We search for the pressure that brings the change in volume per atom of Al2CoCu (P4/mmm) to -2.3 % ± 0.3 %. All runs use PET-OMat-S in UPET. Calculations can be done at 2.5, 5, 7.5 and 10 GPa only.

A first calculation at 2.5 GPa yields -1.7 %. The first run used a setting at one end of the range. Its result was too high. Only settings on one side remain, so the next run uses 7.5 GPa. It gives -4.7 %.

Next is 5 GPa, which lies between 2.5 GPa and 7.5 GPa, where the target is bracketed. It gives -3.3 %. No available setting meets the target. The results for the neighbouring settings 2.5 GPa and 5 GPa bracket -2.3 %, but both lie outside the tolerance. 2.5 GPa comes closest, at -1.7 %. Between the two, a straight line gives about 3.4 GPa.